Protocol: the biaxial strain in the (100) plane needed for a target density of Sb2Se3 (Pnma)

I want to find the biaxial strain in the (100) plane at which Sb2Se3 (Pnma) has a density of 6.14 g/cm³, within 0.01 g/cm³. For this, I run PBE+D3(BJ) calculations in VASP. I can run the calculations only at the following settings: -4.5, -3, -1.5 and 0 %.

I start at 0 %. The result is 6.05 g/cm³. The last run left the value too low. Given that stretching a crystal usually lowers its density, the next setting should be −1.5 %. With it I get 6.14 g/cm³. This is within the tolerance, so I stop here.